This exercise finds the share of Ga replaced by In giving Al2Ga3N5 (Cm) a mean nearest-neighbour distance of 1.95 Å, within 0.01 Å. All runs are PBEsol calculations in VASP 6.6.1. The calculations can be set up for the following settings and no others: 0, 33.3, 66.7 and 100 %.

At 0 %, the first calculation yields 1.91 Å. The first result, taken at an end of the range, was too low. This leaves only one direction open. Running with 33.3 % gives 1.93 Å. Fitting a straight line to the last two results puts the target near 67 %. The run at 66.7 %, the nearest setting, gives 1.95 Å. This meets the target of 1.95 Å within the tolerance, and the search stops.